Finding the biaxial strain in the (001) plane that gives ScAl3 (Cu3Au type) a chosen minimum optical phonon frequency

We look for the biaxial strain in the (001) plane that brings the minimum optical phonon frequency of ScAl3 (Cu3Au type) to 231.4 cm⁻¹, allowing a tolerance of 0.4 cm⁻¹. The calculations use PBE in VASP. Since calculations could be done at -1.5, -0.75, 0, +0.75 and +1.5 % only, the question must be answered among these values.

A first calculation at 0 % yields 230.0 cm⁻¹. We are below the target, but one result is not enough to fix the direction. A run at +0.75 % gives 223.1 cm⁻¹. That moved us away from the target, so we go to the other side, to −0.75 %, and obtain 231.2 cm⁻¹. We have thus reached 231.4 cm⁻¹ within the tolerance, and the search finishes here.

For reference, the table below gathers all the runs, in the order in which they were made.

```
strain (%)  min. optical phonon at Γ (cm⁻¹)
0                                     230.0
0.75                                  223.1
−0.75                                 231.2
```